We look for the biaxial strain in the (001) plane at which Zr2TaCo2Si3 (Cmc2_1) has a strain normal to the plane of 1.123 %. A deviation of up to 0.100 % is accepted. Each run is a PET-OMat-S calculation with UPET. Runs are only possible at -1.6, -0.8, +0.8 and +1.6 %.

The first run, at +0.8 %, gives −0.472 %. The last result is too low. The relevant physics is that a crystal that is stretched in a plane usually gets thinner across it. −1.6 % lies on the side this suggests. Its result is 1.097 %. The result falls within the tolerance. The search is done, with two runs in total.